Take VInSnC (P3m1). We change its pressure until the lattice parameter c is 7.631 Å, within 0.003 Å. The calculations are PBEsol, done in SIESTA 5.4.2. The catch is that runs exist for 0, 0.5, 1, 1.5 and 2 GPa and for nothing in between.

At 1.5 GPa, the first run gives 7.620 Å. This falls short. One run cannot show the direction, so we check 1 GPa. It gives 7.609 Å. A linear estimate from the last two points puts the target near 2.00 GPa. We run at 2 GPa, the closest available setting. That gives 7.630 Å. That result falls inside the tolerance. The search ends here, with three runs in total.